### A search of crystals that contain oxygen for a given effective electron mass

Which of the 12 crystals that contain oxygen has an effective electron mass of 0.379 mₑ? A result within 0.060 mₑ is accepted, and the effective electron mass is obtained for each candidate separately from vdW-DF2 calculations in SIESTA. Prior to these calculations, each crystal structure was relaxed with r2SCAN.

The band gap of each candidate is known from earlier calculations and is listed in the table below.

```json
[
  {"candidate": "Ba3ZrHf2O9", "structure": "P4/mmm", "band gap (eV)": 3.365},
  {"candidate": "HfGeO4", "structure": "Cmmm", "band gap (eV)": 1.521},
  {"candidate": "NaSbO3", "structure": "Cmcm", "band gap (eV)": 0.988},
  {"candidate": "Sc2TaBiO8", "structure": "I-4", "band gap (eV)": 1.669},
  {"candidate": "LaAlO3", "structure": "R-3c", "band gap (eV)": 4.039},
  {"candidate": "K2NbSbO6", "structure": "Amm2", "band gap (eV)": 0.508},
  {"candidate": "Sc2TaNbO8", "structure": "I-4", "band gap (eV)": 3.325},
  {"candidate": "Sc2TaNbO8", "structure": "P2", "band gap (eV)": 3.601},
  {"candidate": "NaSbO3", "structure": "P4/mbm", "band gap (eV)": 0.689},
  {"candidate": "Y2ScAg3O6", "structure": "C2/m", "band gap (eV)": 2.514},
  {"candidate": "TiSi3O8", "structure": "Immm", "band gap (eV)": 1.734},
  {"candidate": "ZrHfTi2O8", "structure": "C2/m", "band gap (eV)": 2.182}
]
```

Earlier results for crystals that contain oxygen show that those with a larger band gap mostly have a larger effective electron mass. This is used to guide the choice of the next candidate.

For LaAlO3, taken first, the effective electron mass comes out as 0.969 mₑ. As the result is too high, Sc2TaNbO8 (I-4) is taken next, its band gap of 3.325 eV being smaller. The calculation gives 2.496 mₑ. The rule of thumb is not followed by Sc2TaNbO8 (I-4), whose result lies further from the target. Factors other than the band gap must therefore play a part, and the search is continued. As the result is too high, NaSbO3 (P4/mbm) is taken next, its band gap of 0.689 eV being smaller. The calculation gives 0.363 mₑ. This result is within the tolerance of the target, so the search among the crystals is complete.